We searched among 8 crystals that contain indium for one with an effective electron mass of 0.168 mₑ, within 0.008 mₑ, calculating the effective electron mass of one candidate at a time with PBE+D3 in Quantum ESPRESSO. We took the crystal structures as previously relaxed with PBEsol.

Earlier calculations had given the band gap for every candidate. These values are collected in the following table.

```
candidate    structure  band gap (eV)
AlInP2             R3m          1.386
Al3In4As4P3        R3m          0.497
RbInH4           I-4m2          3.402
AlInO3             R32          2.585
InAlN2              Cm          1.136
Al2GaInO6           R3          3.258
AlInO3             R3m          2.264
Al2GaIn2N5         R3m          0.758
```

The choice was guided by earlier results for crystals that contain indium: among them, a larger band gap mostly came with a larger effective electron mass.

A first run was made for AlInP2, giving 0.326 mₑ.

Being too high, the result led to the choice of Al3In4As4P3, a crystal with a smaller band gap of 0.497 eV, which yielded 0.061 mₑ.

Drawing a straight line through the last two results, we estimated that the target lay at a band gap of about 0.856 eV. The closest remaining candidate was Al2GaIn2N5 (0.758 eV), which gave 0.132 mₑ.

From the last two results, a linear estimate gave a band gap of about 0.890 eV. Of those not yet calculated, InAlN2 was nearest at 1.136 eV. It gave 0.163 mₑ.

This crystal fell within the tolerance, so the search was complete after four runs.